Target: a mean nearest-neighbour distance of 2.465 Å for MgCdS2 (R3m), within 0.001 Å. Setting: biaxial strain in the (0001) plane. Method: PBEsol in VASP. The available settings are limited to -2, -1, 0, +1 and +2 %.

We start at +2 %, which gives 2.479 Å.

So far the result is too high, and stretching a crystal usually moves its atoms apart. That points to 0 %, and the run there gives 2.465 Å. That is within tolerance of the target, so the search stops here after two runs.